For Ba2ZnBi2 (Ibam), the share of Bi replaced by Sb was sought at which the formation energy equals -0.90 eV/atom, within 0.01 eV/atom. The answer was obtained from PBE calculations in CP2K. Runs can only be carried out at the following settings: 0, 25, 50, 75 and 100 %.

A value of -0.77 eV/atom was obtained from the first run, at 0 %.

Since the first run already used an extreme setting and its value came out too high, the search could only continue in one direction. The next run was made at 25 %, which gave -0.80 eV/atom.

Going further in the same direction, a run at 50 % was made, giving -0.83 eV/atom.

The direction was right but the step too short, so the search went on to 100 %, which gave -0.90 eV/atom.

This agrees with the target of -0.90 eV/atom within the tolerance. In total, four runs were made.